Which of 12 crystals of space group R3m that contain phosphorus has a lattice parameter a of 4.187 Å, within 0.008 Å? The lattice parameter a is calculated with PET-OMAD-S+D3(BJ) in UPET, one candidate at a time.

The mean atomic mass of each candidate is already known and listed below.

```json
[
  {"candidate": "AlGa3AsP3", "mean atomic mass (u)": 50.50},
  {"candidate": "Al5AsP4", "mean atomic mass (u)": 33.37},
  {"candidate": "AlIn3P4", "mean atomic mass (u)": 61.92},
  {"candidate": "Al2AsP", "mean atomic mass (u)": 39.96},
  {"candidate": "In2AsP", "mean atomic mass (u)": 83.88},
  {"candidate": "GaAlP2", "mean atomic mass (u)": 39.66},
  {"candidate": "Ga5In2P7", "mean atomic mass (u)": 56.79},
  {"candidate": "Ga5As3P2", "mean atomic mass (u)": 63.53},
  {"candidate": "Al4In3As4P3", "mean atomic mass (u)": 60.36},
  {"candidate": "Zn2PBr", "mean atomic mass (u)": 60.41},
  {"candidate": "Al5As2P3", "mean atomic mass (u)": 37.77},
  {"candidate": "Al4AsP3", "mean atomic mass (u)": 34.47}
]
```

Among crystals of space group R3m that contain phosphorus, earlier results show a common trend: the higher the mean atomic mass, the larger the lattice parameter a, in most cases. This trend directs the search. For GaAlP2, chosen first, the result is 3.823 Å. The last value is too low. Choosing a higher mean atomic mass leads to In2AsP, with a mean atomic mass of 83.88 u, which gives 4.188 Å. Its result lies within the tolerance, so this is the crystal that was looked for.